### A search among crystals of space group I-4 for a given band gap

The aim is to find, among 14 crystals of space group I-4, one whose band gap is 3.3 eV within 0.2 eV. Candidates are done one at a time, with HSE06@PBE in GPAW. The structures were relaxed with PBEsol before these calculations. The mean atomic mass of each candidate is listed below. These values are already known.

| candidate | mean atomic mass (u) |
|---|---|
| Zn4SiSnO8 | 38.3 |
| In2HgS4 | 79.8 |
| Si5CN8 | 18.9 |
| SiGeS4 | 38.2 |
| HfSi4GeN8 | 34.0 |
| Cd4HgTe5 | 128.8 |
| Al2HgS4 | 54.7 |
| CsAs4F13 | 37.8 |
| AlGa4Sb5 | 91.5 |
| Zr2SiGeO8 | 34.3 |
| GaInCdTe4 | 115.3 |
| MgCdSn2As4 | 84.2 |
| Al2CdSe4 | 68.9 |
| ZrSi2GeO8 | 29.0 |

Among crystals of space group I-4, those with a higher mean atomic mass mostly have a smaller band gap. Earlier results show this. The search uses it.

1. The first calculation, for AlGa4Sb5, gives 1.0 eV.
2. The value is too low. So the next pick is Al2HgS4, whose mean atomic mass is lower, at 54.7 u. It gives 3.3 eV.

Its value meets the target of 3.3 eV. This is the crystal that was looked for.